Here we're looking for the share of Pb replaced by Sn that gives CaPb3 (Cu3Au type) a mean nearest-neighbour distance of 3.4757 Å, within 0.0060 Å. The calculations are done with r2SCAN in VASP. Keep in mind that the choices are 0, 33.3, 66.7 and 100 %. We can't do a run at any other setting.

We start at 66.7 % and get 3.3955 Å. The value is below the target, but one run doesn't tell us which way to move. At 0 % we get 3.4795 Å. This result meets the target within the tolerance, and with two runs made, we're finished. For the record, interpolation between the runs puts exactly 3.4757 Å at about 3.0 %.